This entry tracks a search over strain along [001] under uniaxial stress for Mn2AlSb (P2_1). The target is a volume per atom of 15.31 Å³ within 0.01 Å³, and each run uses PBE in VASP 6.6.1. Available settings for the runs: -1, 0, +1 and +2 %, and no others.

The search starts at 0 %, which gives 15.23 Å³. Current result is too low, and stretching a crystal usually gives it more volume. That points to +1 %, which comes out at 15.30 Å³. That is within tolerance, so the search stops here.